## Finding a target band gap among crystals of space group C2/m

I am searching 15 crystals of space group C2/m for a band gap of 1.580 eV, within 0.200 eV, calculating one candidate at a time with r2SCAN+D3(BJ) in the unnamed plane-wave code. Here is the formation energy of each candidate, as known from earlier work:

| candidate | formation energy (eV/atom) |
|---|---|
| ZrTiZn2O6 | −2.69 |
| YAl4N5 | −1.44 |
| Mg2V2O7 | −2.77 |
| Al2GaAg3O6 | −1.95 |
| Bi2TeSe2 | −0.39 |
| InSbS | −0.48 |
| TiSn2Se2S4 | −0.80 |
| ZrZnO3 | −2.83 |
| ZrSn2Se2S4 | −0.89 |
| CaCu2Sn2 | −0.35 |
| KZr2BiO6 | −2.69 |
| ZrHfV2Se8 | −1.15 |
| HfSn2Se2S4 | −0.89 |
| Al2Ga2SiO8 | −2.73 |
| Al2Ga3InN6 | −0.54 |

Among crystals of space group C2/m, a higher formation energy has mostly gone with a smaller band gap in earlier results, so I let that guide the choice.

I started with TiSn2Se2S4 and got 0.153 eV.

Too low. I moved to Al2GaAg3O6, whose formation energy is lower (−1.95 eV/atom), and got 1.679 eV.

Close enough to 1.580 eV. This is the one.